At what strain along [1-100] under uniaxial stress does the volume per atom of VSnS4 (P-3m1) come to 18.82 Å³, within 0.01 Å³? This is answered by calculations with LDA, carried out in CP2K. Calculations exist at -2, -1, 0, +1 and +2 %. Settings in between were not run.

The first run, at 0 %, gives 18.75 Å³. Because stretching a crystal usually gives it more volume, a value that is too low tells us which side to search next. The next setting is +2 %, with a result of 18.89 Å³. A straight line through the last two runs reaches the target at about +1.0 %. The nearest available setting is +1 %, which gives 18.82 Å³. This meets the target of 18.82 Å³ within the tolerance. The search took three runs in total.